### Finding the biaxial strain in the plane normal to [001] at which AlAs (zinc blende) reaches a target shortest interatomic distance

The question addressed here is which biaxial strain in the plane normal to [001] brings the shortest interatomic distance of AlAs (zinc blende) to 2.496 Å, to within 0.002 Å, and it is answered by a series of PBEsol calculations with the unnamed code. The setup permits computations at -0.51, 0, +0.38, +1.21 and +4.88 %, and no further settings are included in the series.

Starting at 0 %, we obtain 2.457 Å. As the current result is too low and stretching a crystal usually moves its atoms apart, the search continues on the side this indicates, with +1.21 %. That run gives 2.467 Å. A linear estimate based on the two latest runs puts the target near +4.72 %. Running at +4.88 %, the nearest available setting, we obtain 2.497 Å. This lies within the tolerance around the target of 2.496 Å, so the search ends here after three runs.

The complete sequence of runs, from the first to the last, is given in the following table.

| strain (%) | shortest distance (Å) |
|---|---|
| 0 | 2.457 |
| 1.21 | 2.467 |
| 4.88 | 2.497 |